Target: a minimum direct gap of 0.834 eV ± 0.020 eV for CaZn2As2 (P-3m1). Setting varied: biaxial strain in the (0001) plane. Method: PBEsol in VASP. Runs are available only at -3, -2, -1 and 0 %.

We begin at 0 % and obtain 0.437 eV. With the first run at an end of the range and its result too low, the remaining candidates lie on one side. -1 % is run next and gives 0.582 eV. From the last two runs, a straight line places the target at roughly -2.7 %, so the nearest available setting, -3 %, is run next and gives 0.831 eV. This is within the tolerance, and the search ends.

The following table gives every run in the sequence in which it was carried out.

\begin{tabular}{lr}
\hline
strain (\%) & minimum direct gap (eV) \\
\hline
0 & 0.437 \\
-1 & 0.582 \\
-3 & 0.831 \\
\hline
\end{tabular}